We seek the share of Se replaced by Bi at which TiSnSe4 (sheet) attains a film height of 3.993 Å to within 0.040 Å, determining it through PET-OMat-S calculations in UPET 0.3.1. Calculations are available only at 0, 4.17, 6.25 and 12.5 %, so the answer has to be drawn from these settings.

At 6.25 %, the initial calculation yields 3.850 Å. The first value undershoots, and to learn which way to proceed a run at 12.5 % is added, which gives 3.970 Å. As this result falls within the tolerance around the target of 3.993 Å, the search stopped at this point.